Out of 14 crystals that contain calcium, which one has a volume per atom of 25.4 Å³, within 0.7 Å³? We calculate volume per atom one candidate at a time with PBE+D3(BJ) in VASP 6.6.1. We start from the mean atomic mass of each candidate, which is already known:

| candidate | structure | mean atomic mass (u) |
|---|---|---|
| CaHBr | P4/nmm | 40.33 |
| Ca3AsP | Pm-3m | 45.23 |
| Ca2PtS2 | P-3m1 | 67.87 |
| CaF4 | Im-3m | 23.21 |
| CaIrN2 | R-3m | 65.08 |
| Ca3Lu | Cu3Au type | 73.80 |
| CaS | rock salt | 36.07 |
| CaBeBC | P3m1 | 17.98 |
| CaF2 | fluorite | 26.02 |
| CaB6 | Pm-3m | 14.99 |
| CaSe | rock salt | 59.52 |
| CaS2 | R-3m | 34.73 |
| CaClF | P4/nmm | 31.51 |
| CaSi2Se4 | P4/mmm | 58.88 |

So to pick the next candidate, we lean on what earlier results show for crystals that contain calcium: those with a higher mean atomic mass mostly have a larger volume per atom.

We begin with CaBeBC and get a volume per atom of 11.8 Å³.

Since the result is below the target, we pick CaSi2Se4 with its higher mean atomic mass of 58.88 u. That gives 22.2 Å³.

From a straight line through the last two results, the target sits at about 71.46 u in mean atomic mass. Nearest of the remaining candidates is Ca3Lu (73.80 u), which gives 36.8 Å³.

A linear estimate from the last two runs points to a mean atomic mass of around 62.15 u. So next is CaSe, at 59.52 u, and the result is 25.4 Å³.

That matches the target of 25.4 Å³ within the tolerance, so this crystal is the one we wanted.